Target: a minimum direct gap of 0.485 eV ± 0.009 eV for GaInN2 (P-4m2). Setting varied: biaxial strain in the (110) plane. Method: r2SCAN in VASP. All calculations used structures relaxed beforehand with PBEsol. Runs are available only at -2, -1, 0, +1 and +2 %.

The first run, at 0 %, gives 0.669 eV. The result is above the target. To learn the direction, a run at -1 % follows, which gives 0.671 eV. The step went the wrong way. At +1 %, on the other side, the result is 0.577 eV. The last two results, joined by a straight line, point to about +3.0 %. We run the nearest available setting, +2 %, and obtain 0.491 eV. The value falls inside the tolerance, and the search ends here.

The runs described above are summarized below in chronological order.

| strain (%) | minimum direct gap (eV) |
|---|---|
| 0 | 0.669 |
| -1 | 0.671 |
| 1 | 0.577 |
| 2 | 0.491 |